## The volume per atom of LaAlAu3Si (P2/m) as a function of strain along [100] under uniaxial stress

To pin down the strain along [100] under uniaxial stress at which LaAlAu3Si (P2/m) had a volume per atom of 19.78 Å³, within 0.01 Å³, a series of PBE runs was made in VASP. Only a fixed set of settings was available for the simulations: -4.5, -3, -1.5 and 0 %.

Starting at 0 %, the calculation returned 19.89 Å³.
The value so far was too high. Since stretching a crystal usually gives it more volume, the next run used -3 %, which gave 19.68 Å³.
A linear estimate from the last two runs put the target near -1.6 %, so the run was made at -1.5 %, the closest setting available. It gave 19.78 Å³.
At -1.5 %, with 19.78 Å³, the target of 19.78 Å³ was met. The search took three runs.